**Tuning the minimum direct gap of YHSe (P-6m2) through the strain along [11-20] under uniaxial stress**

Calculations with VASP, using G0W0@PBE, are employed to determine the strain along [11-20] under uniaxial stress at which the minimum direct gap of YHSe (P-6m2) equals 2.92 eV to within 0.01 eV. The geometries used here are those obtained from an earlier relaxation with PBEsol. Calculations are, however, available only at 0, +0.8, +1.6 and +2.4 %, so the answer must be drawn from these settings alone.

Starting at +1.6 %, one obtains 2.87 eV. As the value is below the target and the direction is not yet known, a second point is taken at +2.4 %, giving 2.81 eV. On a linear estimate, the target should be met at approximately +0.93 %. The closest setting on offer is +0.8 %, and there the result is 2.93 eV. This falls within the tolerance, and the search concludes after three runs.